Adjusting the biaxial strain in the (100) plane to set the density of Pt8Si7Ge (Pm)

For Pt8Si7Ge (Pm), the aim was to find the biaxial strain in the (100) plane at which the density came to 12.081 g/cm³, to within 0.010 g/cm³. This was done by calculations with SevenNet-0, using SevenNet 0.13.0. Calculations could be performed at -1.5, 0, +1.5 and +3 %, and at these settings alone.

Starting at 0 %, the calculation gave 12.105 g/cm³. So far the result had been too high. It is known that stretching a crystal usually lowers its density. The search therefore moved to +1.5 %, and this gave 12.048 g/cm³. 0 % and +1.5 % were neighbouring settings, and the target of 12.081 g/cm³ lay between their results, yet neither came within the tolerance. The closer was 0 %, with 12.105 g/cm³. A straight line between the two results reached the target at about +0.6 %.